At which share of In replaced by Cd does InSb (wurtzite) reach a distance to the site's neighbours of 2.8742 Å, within 0.0010 Å? We settle this with SevenNet-0 calculations done in SevenNet 0.13.0. We can run the calculation at 0, 4.17, 6.25 and 12.5 %, but not at settings between these values.

At 6.25 %, the starting point, the result is 2.8517 Å.

This is too low. A single run says nothing about which way the value moves, so we tried 12.5 % as well and got 2.8456 Å.

The last step went the wrong way, so the next run is at 4.17 %, on the other side. It gives 2.8518 Å.

The change went the right way but fell short. Moving on to 0 % gives 2.8742 Å.

The value is within the tolerance, and we stopped the search at this point, after four runs in total.